Which of the crystals that contain magnesium has the wanted band gap?

This example searches 12 crystals that contain magnesium for a band gap of 3.9 eV, within 0.2 eV. Using the unnamed code with HSE06, we calculate the candidates one by one. We begin with what is already known. Earlier calculations provide the volume per atom for every candidate, and these values are collected here.

```
candidate     structure  volume per atom (Å³)
MgHgSe2           P-4m2                 27.85
MgTe        zinc blende                 33.76
MgTe           wurtzite                 33.82
MgO           rock salt                  9.27
MgS         zinc blende                 22.74
MgO            wurtzite                 11.79
Mg2Si      antifluorite                 21.22
MgS           rock salt                 17.61
MgO            P6_3/mmc                 11.00
MgO         zinc blende                 11.88
MgS            wurtzite                 22.67
MgSe           wurtzite                 26.30
```

In earlier results for crystals that contain magnesium, the volume per atom and the band gap have mostly moved in opposite directions, so that a larger volume per atom usually means a smaller band gap. We follow this pattern when choosing the next candidate.

Our first choice is MgHgSe2, and its band gap turns out to be 1.5 eV.

As the value falls short of the target, a crystal with a smaller volume per atom is chosen next. This is MgS (rock salt), at 17.61 Å³, and the result is 3.8 eV.

This matches the target within the tolerance, so this crystal is the one we were looking for.